Finding a crystal with a chosen band gap among crystals that contain germanium

LAK calculations in VASP, one candidate at a time, are used to find which of 14 crystals that contain germanium has a band gap of 3.70 eV to within 0.10 eV. Before the calculations, each structure was relaxed using PBEsol. Candidates with their known mean atomic mass:

| candidate | mean atomic mass (u) |
|---|---|
| PdPtSiGe (Pmc2_1) | 100.6 |
| SiGe2Sn (R3m) | 73.0 |
| Si2GeC (P3m1) | 35.2 |
| WGeO5 (I4mm) | 48.1 |
| La2Ni4Si3Ge (Amm2) | 66.9 |
| GeSn2N4 (Pm) | 52.3 |
| GeSb2Te4 (I-4m2) | 118.1 |
| ZrTiGe2O6 (R3m) | 38.0 |
| GeSnO4 (C2) | 42.6 |
| SiGeSn2O8 (Cmmm) | 38.8 |
| Ni3PdSi2Ge2 (Pm) | 60.5 |
| RuGe (P2_13) | 86.8 |
| HfSi2GeO8 (I-4m2) | 36.3 |
| Si2GeSnO8 (Cmmm) | 31.3 |

The choice of candidates follows a trend seen earlier for crystals that contain germanium. Those with a higher mean atomic mass mostly have a smaller band gap.

HfSi2GeO8 is calculated first and gives 2.49 eV.

Too low, so a crystal with a lower mean atomic mass is next: Si2GeSnO8 (mean atomic mass 31.3 u). It gives 3.65 eV.

This crystal is the one that was looked for, and the search ends.